Goal for NiPtIr2Si4 (Pm): find the biaxial strain in the (001) plane at which its density reaches 11.01 g/cm³, within 0.02 g/cm³. We calculate this with PET-OMat-S in UPET. The available settings are limited to -3, -2, -1 and 0 %, and the answer must be sought among these.

Run 1 at -3 % gives 11.24 g/cm³. With the value too high and knowing that stretching a crystal usually lowers its density, we step over to -1 %. That run gives 11.01 g/cm³. This falls within the tolerance of the target, and the search ends after two runs.